# Finding the biaxial strain in the (0001) plane that gives AlP (wurtzite) a chosen maximum zone-centre phonon frequency without LO shift

Calculations with GFN1-xTB, run in tblite 0.8.0, can tell us at which biaxial strain in the (0001) plane the maximum zone-centre phonon frequency without LO shift of AlP (wurtzite) comes to 359.01 cm⁻¹, within a tolerance of 2.00 cm⁻¹. It helps to keep in mind that the calculations cover just -1, 0, +1 and +2 %, and nothing beyond these settings.

We begin at 0 %, which gives 372.28 cm⁻¹. Since the result lies above the target and one run says nothing about the trend, a second run follows at +2 %. The result is 353.30 cm⁻¹. The last two points, joined by a straight line, suggest about +1.4 %. So the next run is at +1 %, the nearest setting, with a result of 359.20 cm⁻¹. This is close enough to the target of 359.01 cm⁻¹, so the search stops after three runs.